### Selecting one of the crystals of three elements by its volume per atom

Among 11 crystals of three elements, one is sought whose volume per atom lies within 0.80 Å³ of 24.62 Å³. Each candidate is calculated in turn with PBE in VASP. The mean atomic mass of each candidate is already known and is listed below.

```
candidate,structure,mean atomic mass (u)
Ga4As3N,I-42m,64.7
Cd3SnO,Immm,94.4
ZrNbP2,P6/mmm,61.5
GaAsSe3,R3m,76.3
Ba2AlO,P4/mmm,79.4
Be3GaSb3,P6/mmm,66.0
Ba3SbS2,P6/mmm,99.6
KCd2P2,I4/mmm,65.2
Mg3Sn2N2,Immm,48.3
PdSn2Se5,P4/mmm,92.3
CsPbP2,P4/mmm,100.5
```

Earlier results for crystals of three elements show that those with a higher mean atomic mass mostly have a larger volume per atom. This guides the choice of candidates.

1. The search starts with Be3GaSb3, which gives 38.96 Å³.
2. Since the value lies above the target, ZrNbP2 is chosen for its lower mean atomic mass of 61.5 u. Its result is 22.27 Å³.
3. Estimate (straight line through the last two results): mean atomic mass about 62.1 u. Nearest remaining: Ga4As3N (64.7 u). Result: 20.08 Å³.
4. For Ga4As3N the value moved in the wrong direction. The mean atomic mass is thus not the only factor, and further candidates are calculated. Since the value lies below the target, KCd2P2 is chosen for its higher mean atomic mass of 65.2 u. Its result is 24.27 Å³.

The crystal sought has thus been found, and the search is complete.